Among 16 crystals of three elements, one is sought whose net spin moment per atom lies within 0.1 μB of 0.4 μB. Candidates are calculated one after the other, using r2SCAN in the unnamed plane-wave code. Before these calculations, each structure had been relaxed with PBEsol. Earlier calculations give the density of states near the Fermi level of each candidate. They are listed below.

| candidate | structure | DOS within 0.2 eV of the Fermi level (states/eV per atom) |
|---|---|---|
| YScFe4 | F-43m | 0.7 |
| CrRu3Si4 | R3 | 0.3 |
| Fe5CoNi2 | Cmm2 | 0.6 |
| Cr3RuAs4 | P2/m | 0.4 |
| TaCo2Cu | P3m1 | 0.7 |
| SmCdPd | P-62m | 1.9 |
| Rb2OsBr6 | Fm-3m | 0.6 |
| Co8PdRu | P2/m | 0.8 |
| Fe5Ni4Pt | P4/mmm | 0.6 |
| FeCo2Ni | P4/mmm | 0.7 |
| YMnSi | P4/nmm | 0.5 |
| MnCrBi2 | Pnnm | 0.4 |
| MnFeP2 | Pmn2_1 | 0.6 |
| GdInPt4 | F-43m | 0.5 |
| Ti3CrN4 | C2/m | 0.4 |
| Co5Si3Ge2 | P4/mmm | 0.3 |

Among crystals of three elements, those with a higher density of states near the Fermi level mostly have a larger net spin moment per atom. The search uses this as a guide. The search starts with GdInPt4. The result is 1.2 μB. This is too high. A crystal with a lower density of states near the Fermi level is next: Co5Si3Ge2, with 0.3 states/eV per atom. It gives 0.4 μB. This crystal is the match. The search took two runs.